We seek, among 11 crystals that contain lithium, a crystal with a Young's modulus of 108.47 GPa to within 5.00 GPa. Each candidate is calculated in turn with MACE-MPA-0, using MACE. Previous calculations have already established the mean nearest-neighbour distance of the candidates, and these values are listed here.

| candidate | structure | mean nearest-neighbour distance (Å) |
|---|---|---|
| LiGaTe2 | R3m | 2.63 |
| LiInS | P4/mmm | 2.57 |
| Li4MgHg3 | Im-3m | 2.88 |
| LiTa2AgO6 | R32 | 2.05 |
| Li4In2CoAu | R3m | 2.70 |
| LiRhO2 | R-3m | 2.12 |
| Li4TaNbVBiO12 | R3 | 1.94 |
| NaLiIr2O6 | R3 | 1.99 |
| Li4Zn2SiGeO8 | Pm | 1.82 |
| Li2TaNbS6 | R3 | 2.37 |
| Li6I3N | P-3m1 | 2.50 |

Earlier results for crystals that contain lithium show that those with a larger mean nearest-neighbour distance mostly have a lower Young's modulus. This guides the choice among the candidates. Taking Li4Zn2SiGeO8 as the first candidate, we obtain a Young's modulus of 115.82 GPa. The value is above the target, and the next candidate is therefore Li4TaNbVBiO12, whose mean nearest-neighbour distance of 1.94 Å is larger. Its result is 112.24 GPa. With this value inside the tolerance, the crystal in question has been found.